**Adjusting pressure to reach a chosen mean nearest-neighbour distance in Ni3Pd (Cmmm)**

Goal: a mean nearest-neighbour distance of 2.40 Å (within 0.01 Å) for Ni3Pd (Cmmm), to be reached by adjusting the pressure. All runs used PET-OMat-S in UPET. The runs were limited to 0, 4, 8 and 16 GPa. No other settings were possible.

First run at 0 GPa: 2.44 Å. Since the value was too high and pressure usually brings the atoms closer together, the setting was moved to 4 GPa. That run gave 2.42 Å. A straight line through the last two runs reached the target at about 8.0 GPa. The nearest available setting was 8 GPa, which gave 2.40 Å. The result lay within the tolerance, so the search stopped there.

The table below records every run, in the order in which it was carried out.

| pressure (GPa) | mean nearest-neighbour distance (Å) |
|---|---|
| 0 | 2.44 |
| 4 | 2.42 |
| 8 | 2.40 |